The task is to find, among 14 crystals that contain magnesium, one with a band gap of 1.647 eV within 0.200 eV. Candidates are calculated one by one with PBEsol in VASP 6.6.1. Relaxation of the crystal structures was done first, with PBE.

For each candidate, the mean atomic mass is already available:

```
candidate	mean atomic mass (u)
MgMnSeO (Cm)	44
MgS (P6_3mc)	28
Mg2SiGeO6 (R3)	25
MgVPBr (P4/mmm)	47
MgSnTeSe (P4/mmm)	87
MgSiN2 (Pna2_1)	20
MgZn2Se3 (P3m1)	65
SrMgCl4 (P4/mmm)	42
MgZn3CdS5 (R3m)	49
MgTi2GeO6 (R3)	29
Mg6ZnO7 (R-3m)	23
Sr2MgB2O6 (C2/m)	29
MgZn2O3 (Pmm2)	34
Mg2CdHgSe4 (Pmm2)	85
```

Among crystals that contain magnesium, a higher mean atomic mass has mostly gone with a smaller band gap in earlier results, and the search uses this as a guide. The first candidate is MgSnTeSe, with a band gap of 0.000 eV. The value is too low. With a lower mean atomic mass of 65 u, MgZn2Se3 is next and gives 1.306 eV. Since the value lies below the target, MgZn3CdS5 is chosen next for its lower mean atomic mass of 49 u. It yields 1.453 eV. This is the crystal that was looked for, and the search stops here.